We ask at which share of Pt replaced by Pd the density of Pt (fcc) reaches 14.0 g/cm³, within 0.5 g/cm³. We answer this with PBE calculations in SIESTA 5.4.2. Calculations are available only at 0, 25, 50, 75 and 100 %.

The initial setting is 100 %. It yields 11.6 g/cm³. A value that is too low results from the first, extreme setting. Only the settings on one side stay in play. 50 % follows and gives 16.3 g/cm³.

We draw a straight line through the last two results. It reaches the target at about 74 %. At 75 %, the nearest option, we obtain 14.0 g/cm³. At 75 %, we obtain 14.0 g/cm³. This satisfies the target of 14.0 g/cm³.